Among 12 crystals that contain sulfur, we search for one with a band gap of 0.9 eV within 0.1 eV, calculating each candidate separately with PBEsol in GPAW with local orbitals. All geometries come from an earlier relaxation with r2SCAN. The mean atomic mass of each candidate is already known and listed below.

| candidate | structure | mean atomic mass (u) |
|---|---|---|
| GaAsS4 | I-4 | 45.48 |
| ZrGeSn2Se4S4 | C2 | 70.45 |
| ZnCu2SiS4 | I-4 | 43.60 |
| Li2Al2SeS3 | C2 | 30.37 |
| MgZn3SeS3 | Pm | 49.45 |
| GeBi2Te2S2 | Imm2 | 115.70 |
| CdS | P6_3mc | 72.23 |
| In2CdS4 | Ama2 | 67.18 |
| GeAs2Te2S2 | Cm | 77.40 |
| HgPbSeS | P4/mmm | 129.71 |
| Zr2Hf2SeS7 | Cm | 70.23 |
| Sn4Se5S3 | Cm | 80.49 |

Among crystals that contain sulfur, earlier results show that the band gap is mostly smaller where the mean atomic mass is higher. This rule guides the search.

The first candidate is Zr2Hf2SeS7, whose band gap comes out as 0.2 eV. Too low, then. Next is MgZn3SeS3, whose mean atomic mass of 49.45 u is lower, and it yields 1.9 eV. Next, a linear estimate gives a mean atomic mass of about 61.67 u, and In2CdS4, with 67.18 u, is the closest candidate left. It gives 1.0 eV. This is the crystal we were looking for, so the search ends.